For SiO2 (I4/mmm), the biaxial strain in the (100) plane is varied until the in-plane stress equals 2.38 GPa within 0.40 GPa. Each run is a PBE calculation in the unnamed code. The accessible settings are limited to -2, -1, +1 and +2 %.

The search starts at +1 %, which gives 1.23 GPa. Status: too low. Because more stretching needs more tensile stress, the search moves to +2 %, which yields 3.45 GPa. The results for the adjacent settings +1 % and +2 % enclose 2.38 GPa, yet each lies outside the tolerance. The closest result belongs to +2 % and amounts to 3.45 GPa. Joining the two results by a straight line gives an estimate of about +1.5 % for the target.